Selection of a crystal with a chosen effective hole mass from crystals of three elements

The search concerns 9 crystals of three elements. The aim is to find one with an effective hole mass of 0.46 mₑ ± 0.07 mₑ, calculating the candidates one at a time with PBE in VASP.

The table lists the minimum direct gap of each candidate, taken from earlier calculations.

```
candidate,structure,minimum direct gap (eV)
YInN2,P4/nmm,0.81
Na3Ag2F5,Immm,1.39
Tl3BrF2,P-6m2,2.07
Al2Ga3As5,I-4m2,0.72
SrMgCl4,P4/mmm,3.22
Na2HCl,P4/mbm,3.34
WPb2O5,Pnma,1.77
Rb2Sn2O3,R-3m,1.23
CuAgBr2,R3m,0.38
```

In earlier results for crystals of three elements, the minimum direct gap and the effective hole mass mostly rise together: a larger minimum direct gap comes with a larger effective hole mass. The search uses this. The first candidate is SrMgCl4. Its effective hole mass comes out as 1.00 mₑ. Since the value is too high, the search moves to a smaller minimum direct gap. Tl3BrF2, with 2.07 eV, gives 0.41 mₑ. The target was 0.46 mₑ. This crystal meets it within the tolerance, so the search stops here.